The goal is a mean nearest-neighbour distance of 2.539 Å for EuNi2Ge2 (I4/mmm), within 0.001 Å. We vary the strain along [110] under uniaxial stress and calculate with SevenNet-l3i5 in SevenNet 0.13.0. Calculations are available only at -1.5, -1, -0.5 and 0 %.

The search begins at 0 %, with a result of 2.543 Å.

Because stretching a crystal usually moves its atoms apart, a result that is too high points to -1 %. That setting gives 2.536 Å.

A straight line through the last two points meets the target near -0.57 %. We take -0.5 %, the nearest setting, which gives 2.540 Å.

This is within the tolerance of the target, so the search stops.